## Matching a wanted band gap across crystals that contain zirconium

Which of 9 crystals that contain zirconium has a band gap of 1.6 eV within 0.1 eV? Band gap is calculated one candidate at a time with r2SCAN in the unnamed plane-wave code. Earlier calculations give the mean nearest-neighbour distance of each candidate:

<table>
<tr><th>candidate</th><th>structure</th><th>mean nearest-neighbour distance (Å)</th></tr>
<tr><td>SrCaZrTiO6</td><td>I-4</td><td>2.09</td></tr>
<tr><td>ZrRuP</td><td>Pnma</td><td>2.52</td></tr>
<tr><td>ZrHf2TiO8</td><td>Pmm2</td><td>2.02</td></tr>
<tr><td>Zr4CN3</td><td>Cmmm</td><td>2.30</td></tr>
<tr><td>Zr2GaC</td><td>P6_3/mmc</td><td>2.47</td></tr>
<tr><td>ZrCdN2</td><td>P3m1</td><td>2.19</td></tr>
<tr><td>ZrHf2TaN4</td><td>I-4m2</td><td>2.24</td></tr>
<tr><td>Zr3GeO8</td><td>Pmmm</td><td>2.13</td></tr>
<tr><td>Zr2SiGeO8</td><td>I-4m2</td><td>1.76</td></tr>
</table>

Earlier results for crystals that contain zirconium show that a larger mean nearest-neighbour distance mostly goes with a smaller band gap. This guides the choice of candidates. The first candidate, Zr4CN3, gives 0.0 eV. Below the target, so a smaller mean nearest-neighbour distance is tried next. SrCaZrTiO6, at 2.09 Å, gives 3.3 eV. Linear estimate for mean nearest-neighbour distance: about 2.20 Å. Next ZrCdN2, the nearest remaining at 2.19 Å: 1.7 eV. This crystal is the one looked for, and the search ends here.